We search 12 crystals that contain caesium for a minimum direct gap of 5.097 eV, within 0.200 eV. Each candidate is calculated in turn with PBE in GPAW. All structures were first relaxed with PBEsol. The calculations here used those structures.

The table below gives the known mean atomic mass of each candidate.

| candidate | structure | mean atomic mass (u) |
|---|---|---|
| CsTlP2S6 | Imm2 | 59.16 |
| CsInTe3 | P2_1/c | 126.11 |
| Cs2TiBr3Cl3 | R3m | 73.31 |
| Cs2ZrF6 | P-3m1 | 52.34 |
| CsPbI3 | P4/mbm | 144.16 |
| CsPbF3 | cubic perovskite | 79.42 |
| Cs2LuAgI6 | Fm-3m | 131.01 |
| CsNaH2O2 | Pm | 31.65 |
| Cs2LiSbBr6 | P4/mmm | 87.39 |
| CsRbTiF6 | P3m1 | 42.25 |
| CsPbI3 | Pnma | 144.16 |
| CsNaPb2Br6 | P4/mmm | 104.97 |

Earlier work on crystals that contain caesium shows a trend. A higher mean atomic mass mostly comes with a smaller minimum direct gap. The next candidate is chosen with this in mind.

The search begins with CsInTe3, which gives a minimum direct gap of 1.121 eV. This is too low. So a crystal with a lower mean atomic mass is next: CsRbTiF6, with a mean atomic mass of 42.25 u. It gives 5.077 eV. The crystal matches the target within the tolerance. The search ends.